Using PBEsol in VASP, we calculate the minimum direct gap of 16 crystals of space group Cc one at a time until one comes to 2.80 eV, within 0.10 eV. Earlier calculations give the following values of mean nearest-neighbour distance for the candidates.

```json
[
  {"candidate": "ScAlAsP", "mean nearest-neighbour distance (Å)": 2.4386},
  {"candidate": "BaTeSe", "mean nearest-neighbour distance (Å)": 2.8854},
  {"candidate": "MgZn3O4", "mean nearest-neighbour distance (Å)": 1.9683},
  {"candidate": "AlB2N3", "mean nearest-neighbour distance (Å)": 1.5166},
  {"candidate": "ScSbSe3", "mean nearest-neighbour distance (Å)": 2.7157},
  {"candidate": "SnO2", "mean nearest-neighbour distance (Å)": 1.9468},
  {"candidate": "VPO5", "mean nearest-neighbour distance (Å)": 1.5536},
  {"candidate": "HfSi2N4", "mean nearest-neighbour distance (Å)": 1.7612},
  {"candidate": "Cd4SnS6", "mean nearest-neighbour distance (Å)": 2.4696},
  {"candidate": "SiO2", "mean nearest-neighbour distance (Å)": 1.6159},
  {"candidate": "GeO2", "mean nearest-neighbour distance (Å)": 1.7463},
  {"candidate": "Si2CSO", "mean nearest-neighbour distance (Å)": 1.7832},
  {"candidate": "SiGeP2O", "mean nearest-neighbour distance (Å)": 1.9260},
  {"candidate": "AgHgPS3", "mean nearest-neighbour distance (Å)": 2.2454},
  {"candidate": "ScInO3", "mean nearest-neighbour distance (Å)": 2.0922},
  {"candidate": "Al2GaP3", "mean nearest-neighbour distance (Å)": 2.3618}
]
```

Earlier results for crystals of space group Cc show that those with a larger mean nearest-neighbour distance mostly have a smaller minimum direct gap. This guides the choice of the next candidate.

We start with BaTeSe, whose minimum direct gap comes out as 0.48 eV. Since this falls short, we choose a candidate with a smaller mean nearest-neighbour distance, namely ScInO3 (2.0922 Å). Its result is 2.45 eV. A linear estimate based on the last two results suggests a mean nearest-neighbour distance of about 1.9513 Å. We therefore calculate SnO2, whose mean nearest-neighbour distance of 1.9468 Å is the nearest remaining, and find 2.20 eV. The result for SnO2 runs against the guide and away from the target, which shows that the mean nearest-neighbour distance alone does not settle the matter. The search continues. To bring the value up, we pick GeO2, whose mean nearest-neighbour distance of 1.7463 Å is smaller. This yields 3.51 eV. A straight line through the last two results puts the target at a mean nearest-neighbour distance of about 1.8550 Å. Of the candidates left, SiGeP2O comes nearest (1.9260 Å), and it gives 1.24 eV. Fitting a straight line to the last two results gives a mean nearest-neighbour distance of about 1.8025 Å for the target. The best match left is Si2CSO, with 1.7832 Å, and it gives 2.76 eV. That matches 2.80 eV within the tolerance, so this crystal is the one sought, found after six runs.